We search 15 crystals of space group P1 for a transverse speed of sound of 2.8 km/s. The tolerance is 0.1 km/s. Candidates are calculated one after the other with PET-OMat-S in UPET. We already know the mean atomic mass of all candidates. The table shows it.

```
candidate,mean atomic mass (u)
AlGa3Sb2As2,78.69
WMo3O12,41.48
Zn3Cd2HgS6,67.83
YSc2GaN4,38.07
Fe4Sb3AsS4,65.99
Li2AlGaTe2Se2,65.47
Si20Ge2SnPb,43.04
SiGe2Pb,95.14
Zn5CdW2N8,57.44
Si6PbC,48.47
Si9Ge3N16,24.81
Li2AlGaTeSe3,59.39
TlAgTeS,117.98
AlGa3In4As4P4,69.94
Na6B2Se5S,41.89
```

Earlier results for crystals of space group P1 show that a higher mean atomic mass mostly goes with a lower transverse speed of sound. This guides the choice.

1. We start with Zn3Cd2HgS6. It gives 2.2 km/s.
2. Since the value is too low, we try Zn5CdW2N8. Its mean atomic mass of 57.44 u is lower. The result is 2.8 km/s.

The result is close enough to 2.8 km/s, so this is the crystal looked for.